**The density of Ti2GaCuO6 (R3) as a function of biaxial strain in the (10-10) plane**

For Ti2GaCuO6 (R3), the biaxial strain in the (10-10) plane is sought at which the density equals 5.434 g/cm³ to within 0.010 g/cm³. The calculations employ PBEsol and were run in VASP. The runs are restricted to -3.6, -2.4, -1.2 and 0 %, and no other settings are available.

The initial run was made at -2.4 % and produced 5.500 g/cm³. It is established that stretching a crystal usually lowers its density. Given that the value so far is too high, the next setting to examine is -1.2 %, and its result is 5.432 g/cm³. The result is within the tolerance, so no further runs are required. Between the runs, an interpolation places the exact value of 5.434 g/cm³ at about -1.24 %.